**Finding a target transverse speed of sound among crystals of space group C2/c**

Target: a transverse speed of sound of 1.85 km/s, within 0.05 km/s. Candidates: 9 crystals of space group C2/c. Method: MACE-MPA-0 in MACE 0.3.16, one calculation at a time.

The table gives the mean atomic mass, known for all candidates.

\begin{tabular}{lr}
\hline
candidate & mean atomic mass (u) \\
\hline
Sr2ZnPd2 & 90.7 \\
YScSi2O7 & 27.5 \\
PtAs2 & 115.0 \\
BaNaCuO2 & 51.2 \\
LaNbSe4 & 91.3 \\
NaSbO2 & 44.2 \\
LiZn2O3 & 30.9 \\
Hf2CrN3 & 75.2 \\
PdAs2 & 85.4 \\
\hline
\end{tabular}

Among crystals of space group C2/c, earlier results link the two properties. When the mean atomic mass is higher, the transverse speed of sound is mostly lower. The choice follows this.

The search begins with PdAs2, whose transverse speed of sound is 2.28 km/s.

The last result is too high. So a crystal with a higher mean atomic mass is next: LaNbSe4, with 91.3 u. It gives 1.55 km/s.

From the last two results, a straight line gives a mean atomic mass of about 88.9 u. The candidate Sr2ZnPd2, at 90.7 u, is nearest. It gives 1.86 km/s.

The result is within the tolerance. The search ends with this crystal.